The target is a lattice parameter a of 3.33 Å for Co2PI (P-6m2), with a tolerance of 0.01 Å, and the setting to be varied is the pressure. The calculations are done with SevenNet-0 in SevenNet 0.13.0. Only the settings 0, 5, 10 and 15 GPa are available for the runs.

At 0 GPa, the first run gives a value of 3.51 Å. Pressure usually shortens the lattice parameters, as is known from physics. With the current value too high, this fixes the side on which the next setting lies, and 5 GPa was therefore run. Its result was 3.45 Å. A linear estimate from the last two points puts the target at roughly 15.0 GPa. The next run is therefore made at 15 GPa, the nearest available setting, and gives 3.34 Å. This is within the tolerance, and the search ends here after three runs.